The aim is to find the share of Ti replaced by Zr at which TiN (rock salt) has a heat capacity at 300 K of 19.72 J/(K·mol of atoms), within 0.02 J/(K·mol of atoms). The runs use PET-OMAD-S in UPET. Runs can be made at 0, 25, 50, 75 and 100 % only.

The search starts at 50 %. This gives 19.50 J/(K·mol of atoms). This falls short of the target. A second run is needed to find the direction. At 25 %, the value is 19.12 J/(K·mol of atoms). By a linear estimate, the target lies at about 64 %. The run is made at 75 %, the nearest possible setting. It yields 19.71 J/(K·mol of atoms). This is close enough to the target. The search took three runs in all.